## Tuning the minimum direct gap of CO2 (Pbcn) by pressure

The question for this entry: at which pressure does the minimum direct gap of CO2 (Pbcn) reach 11.79 eV, within 0.02 eV? We answer it with DD-r2SCANH calculations in VASP 6.6.1. Before these calculations, all structures had been relaxed with HSE06+D3. Only 0, 1.5, 3 and 4.5 GPa are available as settings for a run.

At 0 GPa the result is 12.04 eV.

Because the first run already used an extreme setting and its value was too high, the search can only move in one direction. We tried 3 GPa next, which gives 11.69 eV.

A straight line through the last two runs reaches the target at about 2.1 GPa. The nearest setting we can use is 1.5 GPa, and it gives 11.79 eV.

This is within the tolerance, and the search is complete after three runs.